**Mean nearest-neighbour distance of crystals that contain sodium: search for a set value**

Task: among 15 crystals that contain sodium, find one with a mean nearest-neighbour distance of 3.337 Å (tolerance 0.070 Å). Method: PET-MAD-S 1.6, in UPET 0.3.1, one candidate per run. Known in advance, the mean atomic mass of every candidate:

```
candidate,mean atomic mass (u)
RbNaBeF4 (P6_3),27.64
Cs3Na2Cl5 (P4/mmm),62.20
Na2ClF (R-3m),25.11
NaAlO2 (P4_12_12),20.49
NaLiP2F12 (R-3m),19.99
NaAlH4 (I4_1/a),9.00
Na4CrSO8 (Amm2),21.71
Cs2NaBr3 (P-3m1),88.09
Na2Li2AgBr2Cl3 (Imm2),43.39
NaLuRhSb (P4_222),105.66
NaSbSe2 (P2/c),75.67
Na2YAuCl6 (Fm-3m),54.46
Na2CO3 (C2/m),17.66
Na2PS3 (C2/m),28.86
Na4PBr2N (P3m1),37.09
```

For crystals that contain sodium, earlier results indicate that mean atomic mass and mean nearest-neighbour distance mostly rise together: a higher mean atomic mass usually means a larger mean nearest-neighbour distance. The next candidate is picked on this basis.

First candidate: RbNaBeF4, with a mean nearest-neighbour distance of 1.828 Å. Too low, so a crystal with a higher mean atomic mass is next: Cs2NaBr3, with mean atomic mass 88.09 u. It gives 3.349 Å. The result matches the target 3.337 Å, so this is the crystal looked for. The search stops after two runs.